## Determination of the strain along [11-20] under uniaxial stress at which AlIn3Sb2P2 (R3m) attains a specified transverse strain

For AlIn3Sb2P2 (R3m), the strain along [11-20] under uniaxial stress is to be found at which the transverse strain equals 0.187 % within 0.030 %. Runs are made with PBE in CP2K. The available settings are restricted to -1, -0.5, +0.5 and +1 %.

The search is begun at +0.5 %, where -0.163 % is found. A value that is too low has been obtained up to this point. Given that a crystal that is stretched in one direction usually shrinks across it, the next run is made at -0.5 %. The result is 0.166 %. The target of 0.187 % is thus reached within the tolerance, and the search ends here.